At which share of Te replaced by Se does the bulk modulus of MgTe (zinc blende) reach 37.48 GPa, to within 0.50 GPa? We answer this with PBEsol calculations in VASP. Runs are possible only at the following settings: 0, 25, 50, 75 and 100 %.

At 75 %, the first result is 44.67 GPa. The value is above the target. Since one run gives no direction, we try 25 % next, which gives 38.97 GPa. That moved toward the target but not far enough. The next run, at 0 %, gives 36.53 GPa. No setting meets the target of 37.48 GPa. The neighbouring settings 0 % and 25 % give results on either side of it, but neither falls within the tolerance. The closer one is 0 %, with 36.53 GPa. A straight line between the two results reaches the target at about 10 %.

All of the runs mentioned so far are collected below in the order they were made.

| share replaced (%) | bulk modulus (GPa) |
|---|---|
| 75 | 44.67 |
| 25 | 38.97 |
| 0 | 36.53 |